The density of La5SbN4 (C2/m) as a function of biaxial strain in the (010) plane: search for the target value

At which biaxial strain in the (010) plane does the density of La5SbN4 (C2/m) come to 6.617 g/cm³, within 0.008 g/cm³? This is answered by PBEsol calculations carried out in VASP 6.6.1. Results can be obtained at -1.5, -1, -0.5 and 0 % and at no intermediate or additional settings.

The calculation at 0 % yields 6.600 g/cm³. It is known that stretching a crystal usually lowers its density. With the current value too low, −1 % was therefore chosen next, and 6.681 g/cm³ was obtained.

A run at −0.5 %, between −1 % and 0 % where the target lies, yields 6.641 g/cm³. The target of 6.617 g/cm³ is bracketed by the adjacent settings −0.5 % and 0 %, neither of which is close enough. The best available result is therefore 6.600 g/cm³, from 0 %. A straight line between the two results reaches 6.617 g/cm³ at approximately −0.21 %.